A target ionisation energy among films that contain gallium

The question here is which of 13 films that contain gallium has an ionisation energy of 7.08 eV, within 0.05 eV. The ionisation energy is calculated for one candidate at a time with HSE06@PBE in GPAW 26.7.0. The crystal structures had been relaxed beforehand with r2SCAN.

From earlier calculations, the band gap is available for every candidate. These values appear in the table that follows.

```
candidate         crystal structure    film  band gap (eV)
Ga2InP3(10-10)               P6_3mc   6.8 Å           1.98
Ga4InP5(010)                     Cm   3.9 Å           2.57
GaIn2P3(010)                   Imm2   6.1 Å           1.26
AlGa3As3P(010)                   Cm   4.0 Å           2.44
LiGaSe2(110)                  I-42d   8.3 Å           3.36
Ga2InAsP2(010)                   Cm   4.0 Å           2.48
ZnGa2S4(101)                  I-42m   4.7 Å           3.34
Al4GaAs5(010)                    Cm   6.0 Å           1.04
Ga6Sb2AsP3(100)                  C2   6.1 Å           1.04
AlGa2AsP2(11-20)               P3m1   5.9 Å           1.12
GaInAg2Se4(100)                 I-4  12.0 Å           1.31
GaInP2(11-20)                   R3m  10.0 Å           1.69
Ga2Te5(100)                    I4/m  11.8 Å           1.71
```

Within films that contain gallium, earlier results show that the ionisation energy is mostly higher where the band gap is larger. This tendency guides the selection.

A first calculation for Ga2InAsP2(010) yields 5.84 eV. With the value too low, ZnGa2S4(101) follows, having a larger band gap of 3.34 eV. It gives 7.10 eV. Since the result is close enough to the target of 7.08 eV, this is the crystal sought, found after two runs.